## Screening crystals of space group P3m1 that contain iodine for a given formation energy

Among 13 crystals of space group P3m1 that contain iodine, we look for one whose formation energy is -1.3082 eV/atom, to within 0.0400 eV/atom. Each candidate is calculated separately with PBE+D3(BJ), using GPAW 26.7.0.

Before starting, it helps to recall the volume per atom of the candidates, known from earlier calculations:

```
candidate  volume per atom (Å³)
TaSbI                      25.7
TaBiI                      26.5
MgCdPI                     30.4
IrAsI                      22.3
Zn4P2IBr                   24.3
ZnHgBiI                    35.4
Cu2PI                      21.5
CaPb2I6                    41.1
Cu2SbI                     25.6
RhAsI                      22.2
NaSbI2Cl2                  30.7
CuSbI2Cl2                  27.8
AgHgIBr                    29.6
```

To choose among the candidates, we use a trend seen in earlier results for crystals of space group P3m1 that contain iodine: those with a larger volume per atom mostly show a lower formation energy.

Our starting candidate is AgHgIBr. Its formation energy turns out to be -0.2566 eV/atom.

Since the value is too high, the next candidate should have a larger volume per atom. We take CaPb2I6, with 41.1 Å³, which gives -1.2852 eV/atom.

The result lies within the tolerance, which makes this the crystal sought. No further candidates need to be checked.